The question here is at which share of Si replaced by Ge the volume per atom of WSi2 (I4/mmm) reaches 13.385 Å³, within 0.080 Å³. I answered it with r2SCAN calculations in the unnamed plane-wave code. I could run the calculations only at the following settings: 0, 25, 50, 75 and 100 %.

I began at 100 %, which gave 15.058 Å³. At the extreme setting used first, the result came out too high. This left settings on one side only, and the following run, at 75 %, gave 14.643 Å³. The last step went the right way but not far enough, so I continued to 50 %, which gave 14.226 Å³. That step moved toward the target without reaching it. The next run, further on at 25 %, gave 13.818 Å³. Since the value moved toward the target but fell short, I went further, to 0 %, and obtained 13.416 Å³. This falls within the tolerance, and the search was complete.